# Dependence of the band gap of BeSnS2 (Cm) on number of layers

The aim was to find the number of layers that brings the band gap of BeSnS2 (Cm) to 1.409 eV, within 0.010 eV. The calculations used LDA in GPAW. The calculations used structures that had previously been relaxed with PBE+D3(BJ). Only the settings 1, 2, 3 and 4 layers can be computed.

A first calculation at 4 layers yielded 1.206 eV. Starting at the limit of the range, the first run gave too low a value. The remaining settings all lie on one side of it. Of these, 3 layers comes next. Its run gives 1.338 eV.

A further step in the same direction, to 2 layers, gave 1.416 eV. This meets the tolerance. In total, the search required three runs.